Goal: find the pressure that gives TlS (I4/mcm) a band gap of 0.54 eV, to within 0.04 eV. Method: r2SCAN in VASP. Only 0, 2, 4 and 8 GPa can be used as settings.

The search begins at 0 GPa, where the value is 0.84 eV. The first run used the setting at one end of the range, and its value came out too high. Only settings on one side remain, so 4 GPa is next. It gives 0.26 eV. The last two runs define a straight line. It meets the target at roughly 2.1 GPa. At 2 GPa, the nearest setting, we get 0.53 eV. The result lies within the tolerance, so the search is over.

All runs so far are collected in the table below, in order.

```
pressure (GPa)  band gap (eV)
0                        0.84
4                        0.26
2                        0.53
```